# Adjustment of the lattice parameter a of MgGa4CdO8 (F-43m) by variation of the share of Ga replaced by Al

This page records a search for the share of Ga replaced by Al that gives MgGa4CdO8 (F-43m) a lattice parameter a of 8.44 Å, within 0.01 Å. All runs were made with PBEsol in CP2K 2026.2. Only the settings 0, 25, 50, 75 and 100 % can be used for the runs.

At 0 %, a value of 8.56 Å is found in the first run. Too high a value was returned by the first run, made at an extreme setting. This left settings on a single side, of which 25 % was taken next. It gave 8.50 Å.

The linear estimate from the last two runs is about 50 %. At 50 %, the closest setting available, 8.44 Å is obtained. With this, the target of 8.44 Å is met within the tolerance, and the search is ended.